**BaCaTi2O6 (P4/mmm): finding the biaxial strain in the (001) plane that gives the wanted mean nearest-neighbour distance**

We want the mean nearest-neighbour distance of BaCaTi2O6 (P4/mmm) to be 2.1092 Å, give or take 0.0020 Å. The setting we change is the biaxial strain in the (001) plane. Each run is a PBEsol calculation in VASP. Only a fixed set of settings can be run: -1.5, 0, +1.5 and +3 %.

First run: at 0 %, we get 2.0991 Å.

With the value too low, we look to what we know: stretching a crystal usually moves its atoms apart. This points to +1.5 %, which gives 2.1100 Å.

This is close enough to the target of 2.1092 Å, and we stop after two runs.

Between the runs, interpolation gives about +1.39 % for exactly 2.1092 Å.